## Density of SiGe7 (P-4m2) as a function of strain along [100] under uniaxial stress

At which strain along [100] under uniaxial stress does the density of SiGe7 (P-4m2) reach 4.919 g/cm³, within 0.008 g/cm³? Calculations with r2SCAN in VASP answer this. We can run at -1, 0, +1 and +2 %. No other settings are possible.

At 0 %, the first run yields 4.973 g/cm³. So far the result is too high. Since stretching a crystal usually lowers its density, the next run uses +1 %. The result is 4.942 g/cm³. The last two runs, joined by a straight line, hit the target near +1.7 %. The closest available setting is +2 %, which gives 4.904 g/cm³. Neither +1 % nor +2 % gives a result within the tolerance. Their results lie on either side of 4.919 g/cm³. Of the two, +2 % comes closer, with 4.904 g/cm³. A straight line through both results meets the target at about +1.6 %.